The task is to determine the pressure that brings the lattice parameter a of MgSc2O4 (R3m) to 3.3768 Å, allowing a deviation of 0.0030 Å. Each run is a SevenNet-l3i5 calculation in SevenNet. Consider only 0, 2.5, 5 and 10 GPa, since runs at any other setting are not possible here.

A first calculation at 0 GPa gives 3.4055 Å.

With the value too high, the next setting is chosen on the side indicated by the fact that pressure usually shortens the lattice parameters. This is 5 GPa, and the result is 3.3775 Å. This lies within the tolerance, and the search ends.